Here we search for the biaxial strain in its plane at which the maximum atomic spin moment of Mn2AsPS6 (single layer) equals 4.304 μB to within 0.009 μB, using HSE06 in VASP. For the structures, we relied on a prior relaxation with r2SCAN. We can only run the calculation at 0, +1.5, +3 and +6 %.

To begin with, we calculate at +3 % and get 4.280 μB. That is too low, and one run does not tell us which way to go, so we try a second run at +1.5 %. It gives 4.258 μB. A linear estimate based on the last two runs gives about +4.6 %. The closest available choice is +6 %, which yields 4.323 μB. Between +3 % and +6 % the result crosses the target of 4.304 μB, but there is no setting between them to try, and neither result is within the tolerance. The best we have is +6 %, at 4.323 μB. A linear estimate puts the crossing near +4.7 %.

Here is a summary of all the runs above, listed in the order we ran them.

```
strain (%)  max. spin moment of an atom (μB)
3                                      4.280
1.5                                    4.258
6                                      4.323
```